Crystals of two elements with a specified maximum zone-centre phonon frequency without LO shift

Among 11 crystals of two elements, a crystal is sought whose maximum zone-centre phonon frequency without LO shift is 331.91 cm⁻¹ ± 9.00 cm⁻¹. Candidates are calculated one by one with PET-OMat-S in UPET.

The volume per atom of each candidate is known from earlier calculations and is listed below.

```
candidate     structure  volume per atom (Å³)
In2Au      antifluorite                 24.47
ZrZn2       cubic Laves                 16.96
CrFe2              Fmmm                 11.39
TaMo2         CdI2 type                 16.51
V3As              Pm-3n                 13.23
NiB           NiAs type                  8.52
RhTe2         CdI2 type                 24.73
Al3W             I4/mmm                 15.17
Hg2Pd            P4/mmm                 23.38
NiPd5             P-3m1                 14.65
Au3Pd        Cu3Au type                 17.20
```

Earlier results for crystals of two elements show that those with a larger volume per atom mostly have a lower maximum zone-centre phonon frequency without LO shift. This guides the choice of the next candidate. Starting with Hg2Pd, the calculated maximum zone-centre phonon frequency without LO shift is 151.50 cm⁻¹. Too low. Next: Au3Pd, with a smaller volume per atom (17.20 Å³). Result: 157.38 cm⁻¹. Since the value lies below the target, V3As is chosen for its smaller volume per atom of 13.23 Å³. It yields 269.47 cm⁻¹. From a straight line through the two latest results, the volume per atom sought is about 11.02 Å³, so CrFe2, whose volume per atom of 11.39 Å³ is nearest among those remaining, is calculated next. It gives 280.10 cm⁻¹. The result falls short of the target. The next candidate has a smaller volume per atom: NiB (8.52 Å³), giving 1106.16 cm⁻¹. For the target of 331.91 cm⁻¹, the results so far and the search rule place the volume per atom of the wanted crystal between 8.52 Å³ and 11.39 Å³. None of the untried candidates falls within these bounds. The nearest value found was 280.10 cm⁻¹, for CrFe2.